Problem: 11 crystals of the CsCl type are candidates for a maximum zone-centre phonon frequency without LO shift of 218 cm⁻¹, within 6 cm⁻¹. We calculate them one by one with PET-OMat-S in UPET. From earlier calculations, the candidates have the following values of mean nearest-neighbour distance.

| candidate | mean nearest-neighbour distance (Å) |
|---|---|
| TiIn | 2.928 |
| HfIn | 3.058 |
| CsCl | 3.645 |
| LaIn | 3.430 |
| ZrIn | 3.079 |
| InRh | 2.804 |
| CoPt | 2.602 |
| ZnNi | 2.499 |
| MnRu | 2.592 |
| TiCo | 2.583 |
| LiPb | 3.089 |

Earlier results for crystals of the CsCl type show mean nearest-neighbour distance and maximum zone-centre phonon frequency without LO shift mostly moving in opposite directions: a larger mean nearest-neighbour distance, a lower maximum zone-centre phonon frequency without LO shift. The next candidate is chosen accordingly. We start with LaIn: 94 cm⁻¹. Too low, so the next pick has a smaller mean nearest-neighbour distance: CoPt, 2.602 Å, giving 187 cm⁻¹. The result is below the target, so we move to a smaller mean nearest-neighbour distance and take TiCo, at 2.583 Å. Result: 219 cm⁻¹. This is the one looked for. It agrees with 218 cm⁻¹ within the tolerance.